We sought the biaxial strain in the (001) plane at which the in-plane stress of YZn (CsCl type) reaches -0.8 GPa to within 0.2 GPa, using AM05 calculations in Quantum ESPRESSO. Runs are available at -2, -1, +1 and +2 % and at no other settings.

The search started at +2 %, where the value obtained was 2.0 GPa.

It is known that more stretching needs more tensile stress. With the current value too high, the search moved to +1 %, where the result was 1.0 GPa.

From a linear estimate through the last two runs, the target should be reached at roughly -0.8 %. At -1 %, the closest accessible setting, the value was -0.9 GPa.

The result is within the tolerance, and no further runs were needed. In total the search took three runs.